## Dependence of the lattice parameter a of ZrTa7C8 (P2/m) on pressure

The aim was to find the pressure at which the lattice parameter a of ZrTa7C8 (P2/m) reached 5.4456 Å, within 0.0020 Å. This was determined by calculations with PBEsol in GPAW 26.7.0. No settings other than 0, 2.5, 5 and 7.5 GPa could be used for the runs.

The initial setting was 0 GPa, for which 5.4711 Å was obtained. The current value was too high, and because pressure usually shortens the lattice parameters, the search turned to the side this implied. At 5 GPa the result was 5.4443 Å. This met the target of 5.4456 Å within the tolerance, and no further runs were made.